We look for the strain along [001] under uniaxial stress that brings the mean nearest-neighbour distance of TiVO4 (Cmmm) to 1.913 Å, with a tolerance of 0.001 Å. Each run uses PBEsol in VASP 6.6.1. For this task, you pick your runs from -1, -0.5, 0, +0.5 and +1 % and from nothing else.

A first calculation at +0.5 % gives 1.923 Å.

So far the result is too high. We know that stretching a crystal usually moves its atoms apart. This tells us which side to search, and the next run uses −0.5 %, which gives 1.917 Å.

Drawing a straight line through the last two results puts the target near −1.17 %. The run at −1 %, the nearest setting, gives 1.914 Å.

With this result the search is complete.